For Mg2Pb (antifluorite), the pressure is varied until the lattice parameter a reaches 6.82 Å within 0.01 Å. All runs use r2SCAN in GPAW 26.7.0. Only the settings 0, 1.5, 3 and 4.5 GPa are supported for runs.

At 4.5 GPa, the first run yields 6.63 Å.

The result is too low, and because pressure usually shortens the lattice parameters, the search moves to 3 GPa. This run gives 6.69 Å.

From the last two runs, a linear estimate places the target at about -0.2 GPa. At 0 GPa, the nearest setting available, the result is 6.82 Å.

The result matches the target 6.82 Å within the tolerance, so no further runs are needed.